# Which share of Zr replaced by Pb gives BaZrO3 (cubic perovskite) the required volume per atom

The task is to find the share of Zr replaced by Pb at which the volume per atom of BaZrO3 (cubic perovskite) reaches 14.81 Å³, within 0.05 Å³. LDA calculations in VASP provide the answer. We can run calculations only at 0, 25, 50, 75 and 100 %.

The search begins at 75 %, which gives 15.06 Å³.

With the value too high and only one run done, we test 50 % to find the direction. It returns 14.82 Å³.

The result lies within the tolerance, which ends the search after two runs.